Out of 11 crystals that contain aluminium, we wanted the one whose formation energy is -2.732 eV/atom, give or take 0.050 eV/atom. Each candidate was calculated in turn with PBE, using Quantum ESPRESSO. For each candidate, the mean atomic mass is already known, as listed below.

| candidate | structure | mean atomic mass (u) |
|---|---|---|
| AlPb | R-3m | 117.1 |
| GaAlP2 | P-4m2 | 39.7 |
| AlIn4As5 | R3m | 86.1 |
| NbAlO4 | P2_1 | 30.6 |
| VAlFe2 | Heusler | 47.4 |
| Al4Ga3InAs2P6 | Cm | 48.0 |
| AlGa7N8 | F-43m | 39.2 |
| Al3InAs2N2 | P3m1 | 46.7 |
| YScAlN3 | C2/m | 33.8 |
| Al2CuIrRu2 | P4/mmm | 85.3 |
| AlGa2Sb2As | P3m1 | 80.8 |

Among crystals that contain aluminium, a higher mean atomic mass has mostly gone with a higher formation energy in earlier results. I used that to guide the choice.

For the first run I took Al2CuIrRu2, and the result is -0.362 eV/atom. The value is too high. Going to a lower mean atomic mass leads to NbAlO4 at 30.6 u, which gives -2.701 eV/atom. That is close enough to -2.732 eV/atom, so the search stops with this crystal.